# Screening crystals that contain sulfur for a target minimum direct gap

Using PBE in VASP 6.6.1, we calculate the minimum direct gap of 11 crystals that contain sulfur in sequence until one reaches 1.36 eV within 0.08 eV. All structures had been relaxed with PBEsol prior to these calculations.

The following table gives the known mean atomic mass of every candidate.

| candidate | structure | mean atomic mass (u) |
|---|---|---|
| HgPb5S6 | P-6m2 | 119 |
| NaBiS2 | R-3m | 74 |
| Pb4TeSe2S | C2/m | 143 |
| AgGaS2 | I-42d | 60 |
| Pb3SeS2 | P-3m1 | 127 |
| Pb5Te2Se2S | R3m | 148 |
| ZnS | zinc blende | 49 |
| Cs2TaAgS4 | Fddd | 85 |
| Zn4TeSe2S | Pm | 72 |
| HgSO4 | Pmn2_1 | 49 |
| MgZn4S5 | I-4 | 45 |

For crystals that contain sulfur, a smaller minimum direct gap has mostly been found together with a higher mean atomic mass, and the selection relies on this.

For HgSO4, the first candidate, the minimum direct gap comes out as 1.96 eV. To lower the result, the search moves to a higher mean atomic mass with NaBiS2 (74 u), which gives 1.64 eV. A linear estimate from the last two results places the target near a mean atomic mass of 96 u. The closest remaining candidate, Cs2TaAgS4 at 85 u, yields 2.67 eV. The rule of thumb fails for Cs2TaAgS4, whose result moved away from the target. The mean atomic mass alone does not decide the outcome. Since the value lies above the target, we choose Pb4TeSe2S, a crystal with a higher mean atomic mass (143 u). It returns 0.39 eV. Linear estimation gives a mean atomic mass of about 118 u for the target. Among the candidates left, HgPb5S6 lies nearest at 119 u, and its result is 1.34 eV. The search concludes with this crystal, which matches the target.